# Screening crystals that contain lead by reflectance at 589 nm

We look for a crystal with a reflectance at 589 nm of 56.9 % within 2.0 % among 12 crystals that contain lead. Each candidate gets its own PBEsol calculation in GPAW 26.7.0. Earlier calculations give the minimum direct gap of each candidate, as the following table lists.

| candidate | minimum direct gap (eV) |
|---|---|
| SiPb6O8 (F-43m) | 2.3 |
| Ba3PbO4 (Amm2) | 2.3 |
| PbTiO3 (cubic perovskite) | 1.6 |
| BaTi2PbO6 (P4mm) | 2.1 |
| PbO2 (rutile) | 1.1 |
| Pb3Te2Se (I4/mmm) | 0.3 |
| ZrSnPb2O6 (P4/mmm) | 2.3 |
| MgPb2SeS2 (I4/mmm) | 1.0 |
| MgPbP2 (I-42d) | 0.4 |
| PbSe (rock salt) | 0.2 |
| TaAlPb2O6 (P4/mmm) | 1.4 |
| HfSnPb2O6 (P4/mmm) | 2.4 |

For crystals that contain lead, earlier results link a larger minimum direct gap mostly to a lower reflectance at 589 nm. We pick candidates with this in mind.

A first calculation for BaTi2PbO6 yields 23.8 %. Since the value is too low, we choose MgPbP2, with a smaller minimum direct gap of 0.4 eV, and obtain 35.6 %. The value lies below the target, so the next candidate has a smaller minimum direct gap: PbSe at 0.2 eV, giving 58.2 %. This meets the target 56.9 %, so this crystal is the one we look for. The search ends after three runs.